Question: which of 10 crystals of space group Pm that contain fluorine has a density of 4.89 g/cm³, within 0.10 g/cm³? Method: PBEsol in the unnamed code, one candidate per run. For all candidates, the mean atomic mass is known in advance. It is listed here.

```
candidate  mean atomic mass (u)
VGeN2F2                      32
BaPbIClF2                    91
Ba4Cl3F5                     63
Ca4ClF7                      27
Ca4Cl5F3                     33
HfVN2F2                      49
VPbN2F2                      54
Ca4BrClF6                    32
BaSrIClF2                    71
Ba4ClF7                      60
```

Within crystals of space group Pm that contain fluorine, the density is mostly higher where the mean atomic mass is higher. Earlier results show this trend. It guides which candidate comes next.

First candidate: Ca4BrClF6, with a density of 3.15 g/cm³. Too low. Ba4ClF7 is chosen next for its higher mean atomic mass of 60 u. The result is 4.92 g/cm³. This crystal is the one sought. The search ends.